## TiRu (CsCl type): locating the pressure that yields a chosen elastic constant C11

The aim is to find the pressure that brings the elastic constant C11 of TiRu (CsCl type) to 505.9 GPa, within a tolerance of 3.0 GPa. The calculations are carried out with PBEsol in Quantum ESPRESSO. Only the settings 0, 3, 6 and 9 GPa were available for the calculations.

Starting at 0 GPa, the calculation yielded 451.2 GPa. Because the first run was made at the extreme setting and its result was too low, the search can proceed in one direction only. The run at 3 GPa followed and gave 470.6 GPa. A straight line through the last two runs reaches the target at about 8.5 GPa. The nearest available setting, 9 GPa, gave 506.5 GPa. The result agrees with the target of 505.9 GPa within the tolerance, so no further runs are needed. The search took three runs.